The pressure at which the mean nearest-neighbour distance of LiNb2AlO6 (Pmm2) reaches 1.8565 Å, within 0.0006 Å, is sought by calculations with PBEsol in SIESTA. Calculations are available for 0, 2, 4, 6 and 8 GPa only.

At 0 GPa, the first run yields 1.8660 Å. So far the value is too high. 4 GPa is tried next, since pressure usually brings the atoms closer together. It gives 1.8594 Å. Linear estimation from the last two results gives about 5.8 GPa. At 6 GPa, the nearest setting available, 1.8562 Å is obtained. This is within the tolerance, and the search is ended.